Effect of pressure on the mean nearest-neighbour distance of Re3B (Cmcm)

At what pressure does the mean nearest-neighbour distance of Re3B (Cmcm) come to 2.215 Å, within 0.001 Å? Calculations with PBE in GPAW answer this. Results are available solely for 0, 4, 8 and 12 GPa.

Run one, at 0 GPa, gives 2.234 Å. It is known that pressure usually brings the atoms closer together. As the value obtained so far is too high, 8 GPa is chosen next and yields 2.220 Å. A linear estimate places the target at about 10.9 GPa. The run at the nearest setting, 12 GPa, yields 2.214 Å. The target of 2.215 Å is thus met within the tolerance.